This section seeks the biaxial strain in the (010) plane that brings the band gap of Sr2SnS4 (Ama2) to 2.37 eV, within 0.01 eV. The calculations are done with PBEsol in SIESTA. Within this work, runs are possible at -2.4, -1.2, 0, +1.2 and +2.4 % and at no other settings.

The first run, at -2.4 %, gives 2.44 eV.

A value that is too high at an end of the range leaves just one direction to go. So the search moves to 0 %. This run gives 2.37 eV.

Here the tolerance is met, and the search stops after two runs in total.